Which of 8 crystals that contain gallium has a mean nearest-neighbour distance of 2.5108 Å, within 0.0200 Å? We calculate the mean nearest-neighbour distance for one candidate at a time, with PBEsol in VASP 6.6.1. The table gives the known mean atomic mass of each candidate.

```
candidate	mean atomic mass (u)
Al2Ga5InAs8 (Pm)	69.8
Al3Ga2N5 (R3m)	29.0
Al3Ga2In3N8 (Cm)	42.3
GaBSbN3 (Cm)	40.7
Ga3BSb4 (R3m)	88.4
Zn3GaNi3As (Amm2)	64.6
BaGaBCl2O3 (P6_3/m)	42.1
Ga4GeSn3 (I-42m)	88.5
```

We draw on earlier results for crystals that contain gallium. In these, a higher mean atomic mass mostly means a larger mean nearest-neighbour distance. That steers the choice.

Candidate one is Ga4GeSn3. The calculation gives 2.6878 Å. Too high. Ga3BSb4 has a lower mean atomic mass, 88.4 u. Its result is 2.5021 Å. That matches the target of 2.5108 Å, and we stop here after two runs.